### Tuning the mean nearest-neighbour distance of ZnGeO3 (R-3) through the biaxial strain in the (0001) plane

The question for ZnGeO3 (R-3) is this: at which biaxial strain in the (0001) plane does its mean nearest-neighbour distance come to 1.8617 Å, within 0.0020 Å? Calculations with rigid-ion Morse in LAMMPS 22 Jul 2025 will tell us. We should keep in mind that runs are possible only at -2.4, -1.2, 0, +1.2 and +2.4 %.

Starting at 0 %, we obtain 1.8729 Å.
To correct a value that is too high, we use the fact that stretching a crystal usually moves its atoms apart. It points to -1.2 % as the next setting, for which we find 1.8630 Å.
This meets the target of 1.8617 Å within the tolerance, which brings the search to an end.